To find which of 10 crystals that contain aluminium comes within 6 GPa of a Young's modulus of 59 GPa, I ran SevenNet-l3i5 in SevenNet for one candidate at a time.

Earlier calculations already give the formation energy of every candidate. They are listed below.

```
candidate      structure  formation energy (eV/atom)
AlIn3Bi4           P-43m                        0.03
AlRu2Mo          Heusler                       -0.51
Ti2TaNbAl8Ni4       Fmm2                       -0.41
Ti3Cr3Al2C4        P-3m1                       -0.47
Sc4AlGaN6           C2/m                       -1.48
Al2Cu5Ag            Amm2                       -0.14
Al3GaCu4O8          C2/m                       -1.89
AlInSbP             P3m1                       -0.24
Al6CoRu3            P3m1                       -0.50
Al3Ga3AsP5            Cm                       -0.52
```

Among crystals that contain aluminium, a higher formation energy has mostly gone with a lower Young's modulus in earlier results. That guided the choice here.

For AlIn3Bi4, the first candidate, the result is 24 GPa. The value is too low, so a lower formation energy is needed. AlInSbP, at -0.24 eV/atom, gives 63 GPa. This is the crystal I was looking for, so the search ends here.